The band gap of ZnHgSeS (P3m1) depends on the thickness of a film with (11-20) faces. We look for the setting that gives 1.6 eV, within 0.1 eV. Each run uses r2SCAN+D4 in the unnamed plane-wave code. All structures are first relaxed with PBEsol. Only then do we compute the values. Our data set gives results at 4, 6.1, 8.1 and 10.1 Å only.

Run one uses 4 Å and yields 2.3 eV.

The first run used a setting at one end of the range and gave a value that is too high. Only settings on one side remain. The next run therefore uses 6.1 Å, which gives 2.0 eV.

The direction is right, the step too short. At 8.1 Å the result is 1.6 eV.

This meets the target of 1.6 eV. The search ends.